We want the volume per atom of Ag2PdO2 (Immm) to be 14.270 Å³, give or take 0.020 Å³. The setting we change is the biaxial strain in the (001) plane. Each run is a PBE calculation in VASP 6.6.1. Keep the available settings in mind. They are 0, +1.2, +2.4 and +3.6 %, and nothing in between.

First run: at +2.4 %, we get 14.468 Å³. With the value too high, we look to what we know: stretching a crystal usually gives it more volume. This points to +1.2 %, which gives 14.340 Å³. Draw a straight line through the last two results. It hits the target near +0.5 %. We run at 0 %, the closest setting we have, and get 14.224 Å³. Neither 0 % nor +1.2 % gives a result within the tolerance. These two settings sit next to each other, and 14.270 Å³ lies between what they give. So there is no setting left to try. The nearest result comes from 0 %: 14.224 Å³. Joining the two results with a straight line gives about +0.5 % for the target.